Which of the films that contain oxygen meets a set ionisation energy

Which of 12 films that contain oxygen has an ionisation energy of 6.5 eV, within 0.1 eV? We calculate the ionisation energy one candidate at a time with PBE+D3(BJ) in CP2K. Geometries were relaxed with PBE before the runs reported here. Earlier calculations give the band gap of each candidate, listed below.

| candidate | crystal structure | film | band gap (eV) |
|---|---|---|---|
| AlInO3(11-20) | R3c | 5.2 Å | 1.5 |
| MgZn5O6(10-10) | P31m | 14.8 Å | 1.4 |
| MgZnO2(11-20) | P3m1 | 8.2 Å | 2.1 |
| Na2HgO2(110) | – | 7 Å, Hg at the surface | 1.9 |
| Na6Ca2HgO6(110) | – | 7 Å, Ca at the surface | 0.7 |
| CsLiTeO4(100) | I-4 | 9.1 Å | 2.7 |
| LaCuSO(100) | P4/nmm | 8.0 Å | 1.7 |
| MgSiO3(001) | C2/m | 5.6 Å | 2.6 |
| Na6Cu2HgO6(110) | – | 7 Å, Cu at the surface | 0.3 |
| In2O3(0001) | R-3c | 4.9 Å | 1.2 |
| Mg3Zn2O5(010) | Immm | 4.3 Å | 2.3 |
| GaInO3(0001) | R-3 | 14.3 Å | 1.5 |

For films that contain oxygen, earlier results mostly pair a larger band gap with a higher ionisation energy. Candidates are picked with this in mind. The first candidate is Na6Cu2HgO6(110), with an ionisation energy of 4.3 eV. With the result too low, we turn to AlInO3(11-20), which has a larger band gap (1.5 eV). Result: 6.5 eV. That matches the target of 6.5 eV, and the search among crystals stops here.